We search 10 crystals that contain oxygen for a minimum direct gap of 4.866 eV, allowing a deviation of 0.200 eV. The calculations, one candidate at a time, use PBE+D4 in VASP. Earlier calculations already give the formation energy for each candidate, as listed in the following table.

```
candidate            formation energy (eV/atom)
Li2MgO2 (P-3m1)                           -2.26
Na6S2ClO8F (Fm-3m)                        -2.01
AlGaIn2O6 (P-6m2)                         -2.10
MgH2O2 (P-3m1)                            -1.81
Na6Te2ClO8F (Fm-3m)                       -1.62
ZnO (wurtzite)                            -1.50
AgAuO (Cmme)                              -0.03
NaAuO (Cmme)                              -0.72
Na6Se2ClO8F (Fm-3m)                       -1.62
BiClO (P4/nmm)                            -1.43
```

For crystals that contain oxygen, earlier results suggest that a higher formation energy mostly goes with a smaller minimum direct gap. This trend helps us decide which candidate to try next.

The calculation for ZnO, our first candidate, yields 0.753 eV.

Because the value is below the target, we look for a lower formation energy and take Li2MgO2 (-2.26 eV/atom). Its result is 4.998 eV.

This is the crystal we wanted, found after two runs.